# A target effective electron mass among crystals of four elements

I wanted to find which of 9 crystals of four elements has an effective electron mass of 0.31 mₑ, within 0.04 mₑ, calculating the effective electron mass for one candidate at a time with PBE in SIESTA. Structural relaxation was done separately, with PBEsol, before these runs. The minimum direct gap of each candidate is known from earlier calculations and is listed below.

```json
[
  {"candidate": "AlAgW2O8 (C2/c)", "minimum direct gap (eV)": 1.899},
  {"candidate": "SrZrAl2O6 (P4/mmm)", "minimum direct gap (eV)": 2.356},
  {"candidate": "CaLaScO4 (I4mm)", "minimum direct gap (eV)": 2.442},
  {"candidate": "AlGaSbP (R3m)", "minimum direct gap (eV)": 0.533},
  {"candidate": "Al3InCd2O8 (Cm)", "minimum direct gap (eV)": 1.268},
  {"candidate": "YSc2In3N6 (Cm)", "minimum direct gap (eV)": 1.153},
  {"candidate": "NaLiNb2O6 (R3)", "minimum direct gap (eV)": 3.094},
  {"candidate": "Sr2ZrHfO6 (C2/m)", "minimum direct gap (eV)": 3.880},
  {"candidate": "ScAl2GaN4 (R-3m)", "minimum direct gap (eV)": 2.219}
]
```

Earlier results for crystals of four elements show that those with a larger minimum direct gap mostly have a larger effective electron mass. I use this to guide the choice. I began with NaLiNb2O6, whose effective electron mass I calculated as 1.19 mₑ. The result is above the target. Next came AlAgW2O8, with a smaller minimum direct gap of 1.899 eV, which gave 2.44 mₑ. Contrary to the rule of thumb, AlAgW2O8 lies further from the target. The minimum direct gap is evidently not all that counts, and I went on with further candidates. Since the value exceeds the target, I took AlGaSbP, whose minimum direct gap is smaller at 0.533 eV. The result was 0.30 mₑ. This is the crystal the search was meant to find, and no further candidates need checking.